### Screening crystals that contain vanadium for a target Young's modulus

A Young's modulus of 266.76 GPa, with a tolerance of 10.00 GPa, is to be found among 10 crystals that contain vanadium. Each candidate is calculated separately with PET-OMat-S in UPET 0.3.1. Values of formation energy known from earlier calculations are listed below for each candidate:

```
candidate   structure  formation energy (eV/atom)
VWB2             Amm2                     −0.6493
ZrV3Si4            Pm                     −0.4864
VPtSiGe            Pm                     −0.3837
NbV2In           Ama2                      0.1151
Ta3VSi4          Pmmm                     −0.2222
TiV3Co4Si4         Pm                     −0.6495
HfV5N6          P-6m2                     −1.1355
Ti5VN6           C2/m                     −1.6556
V2AlN        P6_3/mmc                     −0.8126
V3Al2Mo3         Pmm2                     −0.1355
```

Since earlier results for crystals that contain vanadium show that a lower Young's modulus is mostly found together with a higher formation energy, the candidates were chosen accordingly. A first calculation for VPtSiGe yields 167.19 GPa. Too low a value is obtained, so the search moves to a lower formation energy. V2AlN, at −0.8126 eV/atom, gives 265.63 GPa. The target is met by V2AlN, which gives 265.63 GPa. In total, two runs were needed.